# Search over biaxial strain in the (001) plane for the band gap of Ba2TiSnO6 (Fm-3m)

Target: a band gap of 2.684 eV for Ba2TiSnO6 (Fm-3m), to within 0.020 eV. Variable: biaxial strain in the (001) plane. Calculations: PBE, Quantum ESPRESSO 7.5. Calculations are available only at -2, -1, 0, +1 and +2 %.

At +1 %, the calculation yields 2.559 eV.

Below target, direction unknown. A second run at 0 % gives 2.683 eV.

This meets the target within the tolerance. No further runs were made.